## Screening crystals that contain aluminium by minimum direct gap

Calculations with HSE06 in VASP are run on one candidate at a time to find which of 13 crystals that contain aluminium has a minimum direct gap of 3.09 eV, within 0.08 eV. For each candidate, the mean nearest-neighbour distance is already available from earlier calculations and is collected in the table that follows.

```
candidate	mean nearest-neighbour distance (Å)
AlGa2As2P (Imm2)	2.40
Al5InSb6 (P3m1)	2.69
AlAuS2 (R-3m)	2.33
AlAgSe2 (R-3m)	2.50
Al2Ru (Fddd)	2.56
Al3Ga2InSb6 (P3m1)	2.68
Al3InSb4 (Pmm2)	2.69
Sc3Al3WO12 (R3)	1.90
Al2SbAs (P3m1)	2.52
NaAlHg2S4 (I-42m)	2.39
InAlN2 (Pna2_1)	1.95
AlGaAg2S4 (I-4)	2.34
Al4CSN2 (I-42m)	1.97
```

Since earlier results for crystals that contain aluminium show that those with a larger mean nearest-neighbour distance mostly have a smaller minimum direct gap, the mean nearest-neighbour distance served as a guide in choosing the next candidate. The search starts with Al5InSb6, whose minimum direct gap comes out at 1.20 eV. Since the value lies below the target, the search moves to a smaller mean nearest-neighbour distance and takes AlAuS2 (2.33 Å), which yields 3.08 eV. This crystal is the one that was looked for, and the search stopped here.